At which biaxial strain in the (100) plane does the strain normal to the plane of Cd3PbSe4 (Cm) come to -0.8 %, within 0.1 %? Calculations with PET-OMat-S+D3(BJ) in UPET 0.3.1 answer this. Results are available for -2.4, -1.2, +1.2 and +2.4 %, and nowhere in between.

The search opens with a run at -2.4 %, which gives 1.2 %. It is known that a crystal that is stretched in a plane usually gets thinner across it. With the current value too high, the next setting is +1.2 %, and it gives -0.8 %. The run at +1.2 % meets the target with -0.8 %. In total, two runs were needed.